We search 12 crystals of space group F-43m that contain tungsten for a Fermi velocity of 2.2 ×10⁵ m/s, within 0.2 ×10⁵ m/s, calculating one candidate at a time with r2SCAN in the unnamed code.

For all candidates, the mean atomic mass is known in advance:

```
candidate  mean atomic mass (u)
TaNb2W                    137.7
Ti2TaW                    115.1
TiNiWMo                    96.6
AlCuWMo                    92.6
NbNiWMo                   107.8
NbWMo2                    117.2
TaVRuW                    129.2
TaAlWMo                   121.9
TaW2Mo                    161.1
TiAlCuW                    80.6
TaRuWMo                   140.5
TaNbW2                    160.4
```

Since earlier results for crystals of space group F-43m that contain tungsten mostly pair a higher mean atomic mass with a higher Fermi velocity, the candidates are chosen accordingly.

The first candidate is AlCuWMo, with a Fermi velocity of 5.6 ×10⁵ m/s.

Being above the target, this calls for a lower mean atomic mass. TiAlCuW, at 80.6 u, gives 2.1 ×10⁵ m/s.

This crystal satisfies the tolerance and is the one looked for, and the search concludes after two runs.